This search goes through 8 crystals of space group R-3m that contain antimony, one at a time, until one shows a minimum direct gap of 2.286 eV within 0.100 eV. Method: PBE in VASP 6.6.1. Known mean nearest-neighbour distance of the candidates, taken from earlier calculations:

| candidate | mean nearest-neighbour distance (Å) |
|---|---|
| Na5AuSb2 | 3.0192 |
| NaLiSb2F12 | 1.9510 |
| KSbO2 | 2.4920 |
| LiSbF4 | 2.1916 |
| Rb3Au3Sb2 | 3.0941 |
| LiSbSe2 | 2.8458 |
| K5AuSb2 | 3.2636 |
| KSbS2 | 2.9042 |

In crystals of space group R-3m that contain antimony, mean nearest-neighbour distance is a useful guide, since earlier results mostly pair a larger mean nearest-neighbour distance with a smaller minimum direct gap.

A first calculation for Na5AuSb2 gives 0.845 eV.

Since the value is too low, KSbO2 is tried next for its smaller mean nearest-neighbour distance of 2.4920 Å. It gives 1.464 eV.

That is below the target, so the next candidate should have a smaller mean nearest-neighbour distance: LiSbF4, whose mean nearest-neighbour distance is 2.1916 Å. It gives 3.540 eV.

KSbO2 gave the closest result, 1.464 eV. By the rule guiding the search and the results so far, the wanted crystal needs its mean nearest-neighbour distance between 2.1916 Å and 2.4920 Å. No untried candidate is in that window, so the search stops after three runs.